Screening crystals that contain aluminium for a target band gap

We looked for a crystal with a band gap of 2.6 eV, give or take 0.2 eV, among 13 crystals that contain aluminium. Candidates were calculated one by one with SCAN in VASP 6.6.1. All geometries were relaxed with PBEsol first, and the values here were calculated on those. The table below gives the known mean atomic mass of each candidate.

| candidate | mean atomic mass (u) |
|---|---|
| AlGaSbP (Pmm2) | 62.36 |
| Ti3Al6Ni2W (P2/m) | 50.56 |
| AlGaAsN (P3m1) | 46.41 |
| AlGaSbN (Pmm2) | 58.12 |
| AlGaAsP (Pmc2_1) | 50.65 |
| ScVAlAs (Pm) | 49.45 |
| Al3Ga2BN6 (P31m) | 26.27 |
| ZrAl2PbO6 (R32) | 44.84 |
| AlInCdO4 (R3m) | 45.46 |
| ScAl4InN6 (Cm) | 29.31 |
| AlInO3 (Cm) | 37.96 |
| YAlO3 (R-3c) | 32.78 |
| TiAl8Ir3 (Cmmm) | 70.03 |

Earlier results for crystals that contain aluminium show that those with a higher mean atomic mass mostly have a smaller band gap. This helps decide which candidate to try next.

We start with AlGaAsP, which gives 1.4 eV.

Since that is too low, we pick ZrAl2PbO6, whose mean atomic mass is lower at 44.84 u. Its result is 2.5 eV.

This crystal is the one we were after, and the search ends.